Locating the share of In replaced by Ga that gives In5Sb3P2 (Imm2) a chosen mean nearest-neighbour distance

For In5Sb3P2 (Imm2), the question is which share of In replaced by Ga gives a mean nearest-neighbour distance of 2.44 Å, to within 0.01 Å. It is answered with LDA calculations in SIESTA 5.4.2. The available settings are limited to 0, 20, 60, 80 and 100 %.

At 60 %, the first result is 2.48 Å. This is too high, and one run does not show which way to move, so a second run is made at 0 %. It gives 2.62 Å. A linear estimate from the last two runs puts the target near 77 %. The closest setting available, 80 %, gives 2.46 Å. The last step went the right way but not far enough, so the next run is at 100 %. It gives 2.44 Å. This is within the tolerance, so the search ends.